The volume per atom of crystals of four elements: a screening

The task: among 9 crystals of four elements, find a crystal with a volume per atom of 13.997 Å³, within 0.700 Å³. UPET 0.3.1 with PET-OMAD-S calculates one candidate after another.

The table below lists the mean atomic mass of each candidate, which is already known:

```
candidate	mean atomic mass (u)
Y3Sc2InSb6 (P3m1)	100.2
Al3In2As3P2 (Cm)	59.7
ZrTeO4F2 (Pmmm)	40.1
Ba2ZrHfS6 (P2_1/c)	73.7
Cs2AuSbCl6 (P4/mmm)	79.7
Mg2Be4P3N (Cm)	19.2
Sc2BiSbS4 (C2)	68.6
GaIn4As2P3 (Cm)	77.2
AlGa2In3Sb6 (Cm)	103.5
```

Among crystals of four elements, a higher mean atomic mass mostly goes with a larger volume per atom, as earlier results show. The search uses this to choose its candidates.

1. A first calculation for Al3In2As3P2 yields 23.772 Å³.
2. This is too high, so the next candidate has a lower mean atomic mass: Mg2Be4P3N, with 19.2 u. It gives 12.629 Å³.
3. This is too low, so the next candidate has a higher mean atomic mass: ZrTeO4F2, with 40.1 u. It gives 16.675 Å³.

The results collected so far and the rule behind the search point to a mean atomic mass between 19.2 u and 40.1 u. The untried candidates do not reach into this window, so the search closes without a find. Of the crystals computed, Mg2Be4P3N comes closest, with 12.629 Å³.